## Finding the right share of Sr replaced by Ba for the Poisson's ratio of SrHg (CsCl type)

For SrHg (CsCl type), we want a Poisson's ratio of 0.2684 (within 0.0004) and ask which share of Sr replaced by Ba gives it. Calculations with PBEsol in Quantum ESPRESSO 7.5 were used to find out. Only the settings 0, 33.3, 66.7 and 100 % were possible for the runs.

The run at 66.7 % comes out at 0.2695.

This is higher than we want, and we need a second point to see which way to go. At 33.3 % we get 0.2764.

This moved away from the target, so the next run is on the other side, at 100 %: 0.2675.

In the end no setting worked. The settings 66.7 % and 100 % are neighbours, and 0.2684 falls between their results, yet both miss the tolerance. The nearest is 100 %, giving 0.2675, and a linear interpolation puts the target at roughly 85 %.